Which of 11 elemental crystals has a basal-plane product of resistivity and mean free path of 26.704 ×10⁻¹⁶ Ω m², within 0.700 ×10⁻¹⁶ Ω m²? Candidates were calculated one at a time with PBEsol in ABINIT.

Values of the volume per atom from earlier calculations are given below for all candidates.

```
candidate  structure  volume per atom (Å³)
Ca               hcp                40.748
Zr               hcp                22.471
Tl               hcp                28.654
Os               hcp                13.877
Sc               hcp                23.658
Al               hcp                16.272
Mg               hcp                22.535
In            I4/mmm                25.566
Rb            I4/mmm                86.547
Re               hcp                14.553
Ti               hcp                16.769
```

The choice was guided by earlier results for elemental crystals, in which a larger volume per atom mostly went with a larger basal-plane product of resistivity and mean free path.

1. The first candidate was Ti, with a basal-plane product of resistivity and mean free path of 12.510 ×10⁻¹⁶ Ω m².
2. The result was too low. Next came Ca, with a larger volume per atom of 40.748 Å³, which gave 26.875 ×10⁻¹⁶ Ω m².

This one fell within the tolerance and was taken as the result of the search for 26.704 ×10⁻¹⁶ Ω m².